## Tuning the transverse strain of Co3NiSi8 (Cmmm) by strain along [010] under uniaxial stress

Runs with PBEsol in the unnamed plane-wave code are used to find the strain along [010] under uniaxial stress at which Co3NiSi8 (Cmmm) reaches a transverse strain of 0.8 %. A deviation of up to 0.1 % is accepted. Calculations can be done for -2, -1, +1 and +2 % and for no other setting.

The first run, at +2 %, gives -0.7 %.
So far the result is too low. Since a crystal that is stretched in one direction usually shrinks across it, the next run uses -1 %. The result is 0.4 %.
Drawing a straight line through the last two results gives about -2.1 %. The nearest setting we can use is -2 %. There the value is 0.8 %.
That is within the tolerance. The search ends at -2 %, with 0.8 %, after three runs.

The table gives each run in the sequence in which it was done.

```
strain (%)  transverse strain (%)
2                            -0.7
-1                            0.4
-2                            0.8
```